### How I found the strain along [100] under uniaxial stress for a chosen uniaxial stress in LaYAl2O6 (I-42m)

At what strain along [100] under uniaxial stress does LaYAl2O6 (I-42m) reach a uniaxial stress of 3.29 GPa, within 0.40 GPa? I worked it out with PBE calculations in VASP. Keep in mind that I can only compute at -1.6, -0.8, +0.8 and +1.6 %.

My first run was at −1.6 %, which gives −4.73 GPa. The current value is too low. I went to +0.8 % because more stretching needs more tensile stress, and that run returned 2.19 GPa. The last step helped but wasn't enough, so I went further to +1.6 %, which comes out at 4.26 GPa. The target of 3.29 GPa lies between the results for +0.8 % and +1.6 %, which are neighbouring settings, but neither result is within the tolerance. The closer one is +1.6 %, with 4.26 GPa. A straight line between the two results reaches the target at about +1.23 %.